Finding the thickness of a film with (10-10) faces that gives AlInCu2O4 (P-3m1) a chosen electron affinity

We want to know at which thickness of a film with (10-10) faces the electron affinity of AlInCu2O4 (P-3m1) comes to 4.363 eV, allowing a deviation of 0.008 eV. Calculations with PBEsol in the unnamed plane-wave code give the answer. The set of allowed settings is limited to 5.3, 8, 10.6 and 13.3 Å.

The first run, at 10.6 Å, gives 4.501 eV. The result lies too high. One point alone does not show the trend, so we add a run at 8 Å, which yields 4.465 eV. Since the last step fell short of the target, we go on to 5.3 Å. The result is 4.358 eV. Since this is close enough to 4.363 eV, the search is complete.

The following table shows each of the runs described above, in chronological order.

| thickness (Å) | electron affinity (eV) |
|---|---|
| 10.6 | 4.501 |
| 8 | 4.465 |
| 5.3 | 4.358 |